# Finding the biaxial strain in the (100) plane that gives Al2Cu2SbPCl2 (C2) a target minimum direct gap

For Al2Cu2SbPCl2 (C2), the minimum direct gap should come to 2.339 eV, within 0.004 eV. Calculations with HSE06 in VASP determine the biaxial strain in the (100) plane needed. The structures used here had first been relaxed with PBE. Calculations are available only at the following settings: -1.6, -0.8, 0, +0.8 and +1.6 %.

We start at 0 % and obtain 2.312 eV. The value is below the target, but the direction is not yet known, so we try -1.6 %. This gives 2.237 eV. Drawing a straight line through the last two results puts the target near +0.58 %. At the nearest setting, +0.8 %, the result is 2.330 eV. Moving further in the same direction, to +1.6 %, gives 2.340 eV. The result is close enough to the target of 2.339 eV, and the search stops here.

The following table summarises each of these runs in the order in which they were made.

```
strain (%)  minimum direct gap (eV)
0                             2.312
-1.6                          2.237
0.8                           2.330
1.6                           2.340
```